Calculations with PBEsol in the unnamed plane-wave code are used to identify the strain along [010] under uniaxial stress that brings the transverse strain of Sr2MnO3 (Immm) to -0.106 %, within 0.020 %. For this purpose, computations are limited to the values -1, -0.5, +0.5 and +1 %.

An initial calculation at -0.5 % yields 0.116 %. The result so far is too high. The relation that a crystal that is stretched in one direction usually shrinks across it determines the side on which the search continues, and the calculation at +1 % yields -0.222 %. A linear estimate based on the last two results places the target near +0.49 %. The run is therefore made at +0.5 %, the closest available setting, and yields -0.114 %. This agrees with the target within the tolerance, so no further calculation is required.